For a set of 8 films with (0001) faces, a candidate with an electron affinity of 4.461 eV, within 0.100 eV, was sought. The calculations were performed with SIESTA and PBEsol, one candidate at a time. The structures used here were obtained from a preceding relaxation with PBE. For each candidate, the band gap obtained in earlier calculations is summarized in the table below.

| candidate | crystal structure | film | band gap (eV) |
|---|---|---|---|
| Ge(0001) | P6_3/mmc | 6.7 Å, H-capped | 0.5 |
| In2S3(0001) | R-3c | 11.9 Å | 0.8 |
| GaInO3(0001) | R-3 | 14.3 Å | 1.5 |
| InCu3O2(0001) | R-3m | 9.8 Å | 0.2 |
| LiTaO3(0001) | R-3 | 14.5 Å | 4.4 |
| Y2O3(0001) | R-3c | 10.1 Å | 3.0 |
| Ge3N4(0001) | P6_3/m | 6.2 Å | 1.0 |
| Si3N4(0001) | P6_3/m | 7.3 Å | 1.7 |

The choice of the next candidate was based on earlier results for films with (0001) faces, according to which a larger band gap is mostly accompanied by a smaller electron affinity.

The first candidate was Y2O3(0001), for which an electron affinity of 0.462 eV was obtained. The value being below the target, the next candidate was InCu3O2(0001), which has a smaller band gap (0.2 eV). It gave 4.420 eV. With this value, the crystal sought was found, and no further candidates were examined.